# Adjusting thickness of a film with (11-20) faces to set the mean nearest-neighbour distance of PdIr (R-3m)

Objective: find the thickness of a film with (11-20) faces at which the mean nearest-neighbour distance of PdIr (R-3m) reaches 2.6301 Å within 0.0010 Å. Each run is a PET-OMat-S calculation in UPET 0.3.1. Runs are available only at the following settings: 5.4, 6.8, 8.2 and 9.5 Å.

Run 1, at 9.5 Å: 2.6607 Å. First run: boundary setting, value too high. Consequently only one direction is open. The next run, with 8.2 Å, returns 2.6339 Å.

The target has not yet been reached in the direction of the last step, so the setting is moved further, to 5.4 Å. Result: 2.5684 Å. With the target between the values at 5.4 Å and 8.2 Å, the setting 6.8 Å is tried. It gives 2.6305 Å. The tolerance is met. No further runs are made.